# Finding the strain along [001] under uniaxial stress at which TiAlIrRu (P4mm) attains a chosen density

The aim here is to find at which strain along [001] under uniaxial stress the density of TiAlIrRu (P4mm) comes to 10.82 g/cm³, within 0.01 g/cm³. I answer this with PBE calculations in CP2K 2026.2. Calculations can be carried out only at the following settings: -1.5, 0, +1.5 and +3 %.

My first run used 0 % and gave a value of 10.75 g/cm³.

It is known that stretching a crystal usually lowers its density. As my value so far was too low, I moved to -1.5 %, where the calculation gave 10.82 g/cm³. With this value inside the tolerance, I stopped the search after two runs in total.